**Matching a required Young's modulus within a set of crystals of three elements**

Target: a Young's modulus of 84.07 GPa, within 5.00 GPa, among 13 crystals of three elements. Each candidate is calculated with SevenNet-0 in SevenNet 0.13.0, one after the other.

Earlier calculations provide the volume per atom for the candidates as follows.

| candidate | volume per atom (Å³) |
|---|---|
| KSbO2 (R-3m) | 16.969 |
| ScTaC2 (R-3m) | 12.056 |
| SrScCu10 (P6/mmm) | 14.989 |
| Ni3Si5Sb (P3m1) | 14.655 |
| NiAg2Pt (P3m1) | 15.565 |
| MgHfO3 (R-3) | 11.715 |
| Ni3Pd2Pt3 (P4mm) | 13.916 |
| MnCo2Sn3 (Imma) | 18.000 |
| TiNbSi4 (P2_1/m) | 14.761 |
| Co3Ir5Mo8 (Fmm2) | 14.331 |
| In4As3P (Amm2) | 28.680 |
| Al2CuIr (P4/mmm) | 13.729 |
| GdGa3O6 (C2/m) | 12.945 |

In crystals of three elements, the Young's modulus is mostly lower when the volume per atom is larger, as earlier results show. The search uses this trend to pick candidates. The first candidate is MgHfO3, with a Young's modulus of 177.50 GPa. With the value too high, MnCo2Sn3 follows, with a larger volume per atom of 18.000 Å³. It yields 98.49 GPa. The result lies above the target. Next is In4As3P, whose volume per atom of 28.680 Å³ is larger, and the calculation gives 49.45 GPa. Result of the search: no match. Over three runs, the computed values together with the search rule have placed the expected volume per atom between 18.000 Å³ and 28.680 Å³, and no untried candidate is in that range. The closest value obtained is 98.49 GPa for MnCo2Sn3.